Out of 11 crystals of space group R-3m that contain gold, the goal is one with a density of states near the Fermi level of 0.28 states/eV per atom, within 0.01 states/eV per atom. Candidates are calculated one after another with r2SCAN in the unnamed plane-wave code. The crystal structures were relaxed beforehand with PBE, not with the method used for these values.

The table below gives the known mean atomic mass of each candidate.

```
candidate   mean atomic mass (u)
In4AuPt                    141.9
FeAu4                      168.7
Co2Au3                     141.8
AuSbO2                      87.7
AgAuPdSn                   132.5
ScZn2AuPd4                  99.8
AgAuPdBi                   155.1
CuAu4                      170.3
HfZn2AuPd4                 116.5
Al2Tl2CoAu                 119.8
Ag3Au3Sn2                  144.0
```

What helps in picking candidates is that, for crystals of space group R-3m that contain gold, earlier results mostly pair a higher mean atomic mass with a lower density of states near the Fermi level.

The first candidate is AgAuPdSn, and its density of states near the Fermi level comes out at 0.32 states/eV per atom.

That is too high, so the next candidate should have a higher mean atomic mass: Co2Au3, with 141.8 u. It gives 0.68 states/eV per atom.

That goes against the rule of thumb: Co2Au3 is further from the target, so the mean atomic mass alone doesn't decide it. We are above the target, so I chose CuAu4, which has a higher mean atomic mass (170.3 u). The calculation gives 0.27 states/eV per atom.

So this crystal is the one, found after three runs.